## Searching among crystals that contain oxygen for a wanted band gap

Using r2SCAN+D4 in VASP 6.6.1, we calculate the band gap of 12 crystals that contain oxygen one by one until a value of 6.8 eV, within 0.3 eV, turns up. The crystal structures had been relaxed with r2SCAN before these calculations. Below, each candidate appears with its mean atomic mass, which is already known.

\begin{tabular}{lrr}
\hline
candidate & structure & mean atomic mass (u) \\
\hline
SiO2 & P3\_221 & 20 \\
InGaZnO4 & R3m & 45 \\
ZnCuO2 & I4\_1/amd & 40 \\
SrCu2O2 & I4\_1/amd & 49 \\
KGaTeO & Pmm2 & 63 \\
KGaSeO & Pmm2 & 51 \\
In2O3 & C2/m & 56 \\
LaSO & Cmce & 62 \\
Al2SiO5 & P-1 & 20 \\
Mg5ZnO6 & P-6m2 & 24 \\
MgSb2O6 & P4\_2/mnm & 40 \\
GaInO3 & P6\_3/mmc & 47 \\
\hline
\end{tabular}

Earlier results for crystals that contain oxygen point to a trend. A higher mean atomic mass mostly comes with a smaller band gap, so we pick candidates accordingly.

First up is In2O3, which gives 1.5 eV. The result is below the target, which points to a crystal with a lower mean atomic mass. For SiO2, with a mean atomic mass of 20 u, the value obtained is 6.6 eV. This crystal meets the target, and the search ends after two runs.